The question addressed here is which pressure brings the density of GeS (rock salt) to 4.633 g/cm³, to within 0.020 g/cm³, and it is answered by a series of PET-OMat-S calculations with UPET 0.3.1. The setup permits computations at 0, 2.5, 5 and 7.5 GPa, and no further settings are included in the series.

Starting at 7.5 GPa, we obtain 4.768 g/cm³. As the current result is too high and pressure raises the density, the search continues on the side this indicates, with 2.5 GPa. That run gives 4.478 g/cm³. Drawing a straight line through the two most recent results, we estimate that the target is reached near 5.2 GPa. We therefore run at 5 GPa, the closest available setting, and obtain 4.627 g/cm³. The result therefore agrees with the target of 4.633 g/cm³ within the tolerance, and no further runs are needed.